## The density of LiTaO3 (R-3c) as a function of share of Li replaced by Na

The search concerns LiTaO3 (R-3c) and asks which share of Li replaced by Na brings its density to 7.17 g/cm³, within 0.02 g/cm³. The answer is obtained from PBEsol calculations in VASP 6.6.1. Calculations are available only at 0, 25, 50, 75 and 100 %.

The first run, at 100 %, gives 7.04 g/cm³. A value that is too low at the very edge of the range leaves only one direction open. Accordingly, 50 % is tried next, with a result of 7.17 g/cm³. This is within the tolerance of the target, and the search ends here.